### Crystals that contain ruthenium: search for a set density

Calculations with MACE-MPA-0 in MACE were made for one candidate after another, to find among 13 crystals that contain ruthenium one with a density of 11.980 g/cm³ within 0.200 g/cm³.

Each candidate was listed with its mean atomic mass, which was known beforehand.

| candidate | mean atomic mass (u) |
|---|---|
| BaSrRuO4 (I4mm) | 56 |
| Ba2AlRuO6 (Fm-3m) | 50 |
| Pt3Ru5 (P-6m2) | 136 |
| Ta3Ru3SiGe2 (P-6) | 113 |
| Al3Ru2 (P-3m1) | 57 |
| Co2PtRuSi8 (Pmmm) | 53 |
| Co6PtRuC2 (P4/mmm) | 67 |
| IrRuSiGe (P4mm) | 99 |
| ZrRuP (P-62m) | 74 |
| Ti2AlRu (P4/mmm) | 56 |
| Ti2CuRu (P4/mmm) | 65 |
| TiCoPtRu (Pmmm) | 101 |
| Ca2ScRuO6 (Fm-3m) | 32 |

In earlier results for crystals that contain ruthenium, those with a higher mean atomic mass had mostly shown a higher density. The candidates were selected on this basis. The first candidate, Ti2AlRu, gave a density of 6.156 g/cm³. The result fell short of the target, and TiCoPtRu, whose mean atomic mass was 101 u, was chosen for its higher mean atomic mass. It gave 12.079 g/cm³. The result matched the target of 11.980 g/cm³ within the tolerance, so this crystal was the one sought.